The density of Pb6Te2Se3S (Pm) depends on the strain along [001] under uniaxial stress. Runs with PET-OMat-S in UPET 0.3.1 are used to find where it comes to 7.72 g/cm³, within 0.01 g/cm³. Runs can only be done at -3, -1.5, 0, +1.5 and +3 %. Nothing in between is available.

The first run, at 0 %, gives 7.82 g/cm³. The value so far is too high. Since stretching a crystal usually lowers its density, the next run moves to +1.5 %, which gives 7.78 g/cm³. Joining the last two results by a straight line gives about +3.8 % for the target. At +3 %, the nearest setting, the result is 7.72 g/cm³. That is close enough to the target of 7.72 g/cm³, so the search stops here after three runs.